## The lattice parameter c of MgZn2O3 (Imm2) as a function of pressure

I now ask what pressure brings the lattice parameter c of MgZn2O3 (Imm2) to 4.49 Å, allowing a tolerance of 0.01 Å. To find out, I carried out a series of r2SCAN calculations in VASP. Calculations are available only at the following settings: 0, 5, 10, 15 and 20 GPa.

I started the search at 15 GPa, where the value comes out as 4.39 Å. It is known that pressure usually shortens the lattice parameters. With the current value too low, this points me towards 5 GPa, where the result is 4.49 Å. This meets the target of 4.49 Å within the tolerance, which concludes the search.